At which share of P replaced by As does the lattice parameter a of MgGeP2 (I-42d) come to 5.801 Å, within 0.010 Å? This is determined here by calculations with PBE, carried out in GPAW. Only the settings 0, 25, 50, 75 and 100 % were available for the runs.

The search begins at 100 %, with a result of 6.020 Å. The opening run sat at one end of the available settings, and the value it produced was too high. The remaining candidates all lie on one side, so 50 % comes next. Its result is 5.904 Å. According to a straight line through the previous two runs, the target lies at about 6 %. At 0 %, the setting closest to this, the calculation gives 5.801 Å. The result lies within the tolerance, and the search is complete after three runs.